The mean nearest-neighbour distance of crystals that contain nitrogen and the search for a target value

Which of 11 crystals that contain nitrogen has a mean nearest-neighbour distance of 2.2279 Å, within 0.0300 Å? To find out, the mean nearest-neighbour distance is calculated with rev-vdW-DF2 in VASP 6.6.1 for one candidate at a time. As a guide, the following table lists the known mean atomic mass of each candidate.

```
candidate         mean atomic mass (u)
GaIn2BN4 (Pmm2)                   45.8
GaB3P2N2 (P3m1)                   24.0
SrSiN2 (P-6m2)                    35.9
Sc3InN4 (Pmmm)                    38.2
AlBSbN (Cm)                       43.4
AgBiNF (P3m1)                     87.5
AlBN2 (P-3m1)                     16.5
InB5P2N4 (Cm)                     23.9
In4IN (P3m1)                     100.0
Ga2BSbN4 (P-6m2)                  41.0
B7SbN8 (Cmm2)                     19.3
```

Earlier results for crystals that contain nitrogen show that those with a higher mean atomic mass mostly have a larger mean nearest-neighbour distance. We use this to guide the choice among the candidates.

For AlBN2, the first candidate, the calculation yields 1.6596 Å. Since the value is too low, we choose GaIn2BN4, which has a higher mean atomic mass of 45.8 u. The calculation yields 1.7534 Å. Too low. Following the rule of thumb, we move to a higher mean atomic mass and calculate AgBiNF (87.5 u), which gives 2.2416 Å. This value lies within the tolerance of the target, so this crystal is the one we were looking for.